# Finding the biaxial strain in the (001) plane that gives CoNi2Cu (C2/m) a target volume per atom

At which biaxial strain in the (001) plane does the volume per atom of CoNi2Cu (C2/m) reach 10.811 Å³, within 0.020 Å³? I answer this with PET-OMat-S calculations in UPET. I can give results for -2, -1, 0, +1 and +2 % only, since these are the settings at which runs are possible.

My first run is at 0 % and yields 11.022 Å³. So far the result is too high, and stretching a crystal usually gives it more volume. I therefore tried -1 % next and got 10.913 Å³. Drawing a straight line through the last two results, I expect the target at about -1.9 %. At -2 %, the nearest setting, I get 10.805 Å³. It meets the target of 10.811 Å³ within the tolerance, so I made no further runs.